The task is to find the biaxial strain in the (0001) plane at which MgZnO2 (P3m1) has a density of 4.02 g/cm³, within 0.01 g/cm³, using PBE calculations in VASP. The search is confined to -1.5, 0, +1.5 and +3 %, as these are the only settings at which runs can be made.

To begin with, a calculation at 0 % yields 4.11 g/cm³.

It is well established that stretching a crystal usually lowers its density. Given that the current value is too high, +3 % is the natural next choice, and it yields 4.02 g/cm³. That meets the target within the tolerance, so no further runs are needed.